Candidates among point defects in crystals that contain nitrogen with a prescribed substitution energy

Which of 10 point defects in crystals that contain nitrogen has a substitution energy of 5.1 eV, within 0.2 eV? Candidates were calculated one after another with r2SCAN in VASP. Values of the change in volume per atom from earlier calculations are available for all candidates and are collected in the table below.

| candidate | crystal structure | defect | change in volume (%) |
|---|---|---|---|
| Ti2CN | I4_1/amd | O-doped, cell of 32 atoms | 0.23 |
| Hf3TiN4 | Pmmm | Zr-doped, cell of 32 atoms | 0.37 |
| Al2Ga3InN6 | P3m1 | Hg-doped, cell of 48 atoms | 1.60 |
| Ta6C2N | P312 | Se-doped, cell of 27 atoms | 4.31 |
| AlGa5N6 | R3 | C-doped, cell of 48 atoms | 0.49 |
| Si5GeN8 | Cc | C-doped, cell of 28 atoms | 1.37 |
| Si3N4 | P31c | Zn-doped, cell of 28 atoms | 2.70 |
| ScTaN2 | P6_3/mmc | C-doped, cell of 32 atoms | 0.58 |
| TaMoN | P4/nmm | P-doped, cell of 24 atoms | 4.02 |
| Zr3CN | R3c | P-doped, cell of 30 atoms | 3.12 |

Guided by earlier results for point defects in crystals that contain nitrogen, candidates were chosen on the basis that a larger change in volume per atom mostly goes with a higher substitution energy among them.

Starting with Zn-doped Si3N4, we obtain a substitution energy of 6.6 eV. Being too high, the value calls for a smaller change in volume per atom. For C-doped Si5GeN8, with 1.37 %, the result is 3.6 eV. Assuming a linear relation between the last two points, the target corresponds to a change in volume per atom of roughly 2.04 %. Among the candidates left, Hg-doped Al2Ga3InN6 is closest at 1.60 %, and it yields 5.2 eV. The search among crystals stopped here, with the sought crystal identified after three runs.